**Finding the biaxial strain in the (001) plane that sets the minimum direct gap of Cs2IBrO6 (Cm)**

For Cs2IBrO6 (Cm), the biaxial strain in the (001) plane is varied until the minimum direct gap lies within 0.01 eV of 3.31 eV. The minimum direct gap at each setting is calculated with r2SCAN+D4 in VASP 6.6.1. Crystal structures were taken from earlier PBEsol relaxations. Runs are available only at -3, -2, -1 and 0 %.

At -1 %, the starting point, the result is 3.41 eV.
Too high, but one run gives no direction. A second run at 0 % yields 3.47 eV.
From the last two runs, a straight line places the target at roughly -2.7 %, so the nearest available setting, -3 %, is run next and gives 3.20 eV.
A linear estimate from the last two runs puts the target near -1.8 %. The closest setting available is -2 %, and it yields 3.31 eV.
The result matches the target of 3.31 eV within the tolerance, so the search stops after four runs.